The task here is to find the strain along [001] under uniaxial stress at which LiCl (rock salt) has a band gap of 6.257 eV, allowing 0.006 eV either way. The calculations use LDA (VWN) in FLEUR MaX-R8.1. The crystal structures used here had already been relaxed with PBEsol. For this question, I am limited to -1.6, -0.8, 0, +0.8 and +1.6 %.

My first run is at −0.8 %. The result is 6.243 eV.

Since the result lies below the target and one run says nothing about the direction, I add a run at −1.6 %, which gives 6.257 eV. That is close enough to the target of 6.257 eV, and I stop after two runs.